Among 14 crystals of space group P-4m2, a crystal is sought whose effective hole mass equals 1.50 mₑ to within 0.06 mₑ. Candidates are calculated one after the other with LAK in VASP 6.6.1. The band gap of each candidate is known from earlier calculations and is listed below.

```json
[
  {"candidate": "ScTaO4", "band gap (eV)": 3.21},
  {"candidate": "LuNbO4", "band gap (eV)": 1.82},
  {"candidate": "GaAlAs2", "band gap (eV)": 1.66},
  {"candidate": "GaAlSb2", "band gap (eV)": 0.79},
  {"candidate": "ScInN2", "band gap (eV)": 1.79},
  {"candidate": "Zn2TeSe", "band gap (eV)": 1.69},
  {"candidate": "GePbC2", "band gap (eV)": 0.37},
  {"candidate": "InBN2", "band gap (eV)": 1.26},
  {"candidate": "ScNbO4", "band gap (eV)": 2.28},
  {"candidate": "YGaN2", "band gap (eV)": 1.06},
  {"candidate": "Al2SbP", "band gap (eV)": 1.25},
  {"candidate": "GaInAsP", "band gap (eV)": 1.02},
  {"candidate": "LaTaO4", "band gap (eV)": 2.60},
  {"candidate": "GaInN2", "band gap (eV)": 0.82}
]
```

Within crystals of space group P-4m2, earlier results show a larger effective hole mass mostly accompanying a larger band gap, which guides the selection.

The first crystal calculated is GaInAsP, with the result 0.16 mₑ. With the value too low, ScInN2 is chosen next for its larger band gap of 1.79 eV. Its result is 1.17 mₑ. A straight line through the last two results puts the target at a band gap of about 2.04 eV. Of those left, LuNbO4 comes nearest (1.82 eV), and it gives 1.49 mₑ. The search is complete, since this crystal meets the target, 1.50 mₑ.